Selecting from crystals of space group P-3m1 by density of states near the Fermi level

We search 11 crystals of space group P-3m1 for one with a density of states near the Fermi level of 0.718 states/eV per atom (to within 0.010 states/eV per atom), calculating candidates one by one with PBE in CP2K 2026.2. All structures had been relaxed with rVV10 before these calculations. We list the known mean atomic mass for each candidate here.

| candidate | mean atomic mass (u) |
|---|---|
| VSe2 | 70 |
| SnTeSe | 108 |
| CrSe2 | 70 |
| InAuB2C2 | 60 |
| ReTeSe | 131 |
| NbSn2S6 | 58 |
| ReSn2S6 | 68 |
| WSn2S6 | 68 |
| NbSe2 | 84 |
| TiSe2 | 69 |
| InHgB2C2 | 60 |

For crystals of space group P-3m1, earlier results suggest that the density of states near the Fermi level is mostly higher where the mean atomic mass is higher, and the search follows this trend.

Starting with SnTeSe, we obtain a density of states near the Fermi level of 0.526 states/eV per atom.

The value is too low, and ReTeSe, having a higher mean atomic mass of 131 u, is therefore examined. It gives 0.712 states/eV per atom.

This crystal is the one we were looking for, and the search ends here after two runs.